The aim here is to find the biaxial strain in the (001) plane at which the volume per atom of Al2CuAgTe4 (P1) reaches 29.373 Å³, within 0.070 Å³. This is done with calculations using PBEsol in VASP. No settings other than 0, +1, +2 and +3 % can be used in the calculations.

A first run is made at 0 %, and it gives 28.548 Å³. At this stage the value is too low. Since stretching a crystal usually gives it more volume, the search moved to +1 %, and the calculation there gave 28.864 Å³. A straight line through the last two runs reaches the target at about +2.6 %. The nearest setting available is +3 %, which gives 29.539 Å³. The results at +1 % and +3 % are on either side of the target. The next run is therefore at +2 %, between them, and gives 29.197 Å³. In the end, no setting meets the tolerance. The target of 29.373 Å³ is bracketed by the neighbouring settings +2 % and +3 %, of which +3 % is closer, giving 29.539 Å³. If the result changes linearly between them, the target would be reached at about +2.5 %.